### Exercise: the band gap of In2CdO4 (spinel) as a function of the share of In replaced by Al

For In2CdO4 (spinel), we look for the share of In replaced by Al at which the band gap comes to 2.7 eV, allowing a deviation of 0.1 eV. Each run uses PBE in VASP. Calculations are available only at the following settings: 0, 25, 50, 75 and 100 %.

We begin at 75 % and obtain 1.8 eV.

One run cannot show whether to increase or decrease the setting, and the value is too low. At 100 % we obtain 2.7 eV. This is within the tolerance, so the search ends.